On the pressure required for a specified minimum direct gap in AlBPN (P-6m2)

This section seeks the pressure for which AlBPN (P-6m2) attains a minimum direct gap of 1.26 eV, allowing a deviation of 0.01 eV. The minimum direct gap is calculated with HSE06@PBE using GPAW. Prior to these calculations, the crystal structures were relaxed with PBE+D3(BJ). Runs were possible at 0, 1, 2 and 4 GPa only, and the discussion below is confined to these settings.

Beginning at 1 GPa, the first run returns 1.24 eV.

The result is too low. Since one run alone does not indicate the direction in which to proceed, a further calculation follows at 2 GPa, which yields 1.21 eV.

A linear estimate based on the last two runs places the target near 0.3 GPa. The closest setting that can be used is 0 GPa, and there the result is 1.26 eV.

As this value is within the tolerance of the target, the search is concluded, having required three runs in total.

For reference, the following table lists every run in the sequence in which it was performed.

\begin{tabular}{lr}
\hline
pressure (GPa) & minimum direct gap (eV) \\
\hline
1 & 1.24 \\
2 & 1.21 \\
0 & 1.26 \\
\hline
\end{tabular}